The runs below seek the pressure at which W3Mo5N8 (P3m1) has a lattice parameter c of 22.9382 Å, within 0.0050 Å. All of them were carried out with r2SCAN in VASP. Runs can be carried out at 0, 2, 4 and 6 GPa and at no other settings.

A first calculation at 0 GPa returns 22.9722 Å. The value so far was too high, and since pressure usually shortens the lattice parameters, the search moved to 4 GPa, which gave 22.9027 Å. From a straight line through the previous two points, the target should lie at about 2.0 GPa. The run at 2 GPa, the closest setting available, returns 22.9375 Å. With this the search was complete, since the result is within the tolerance.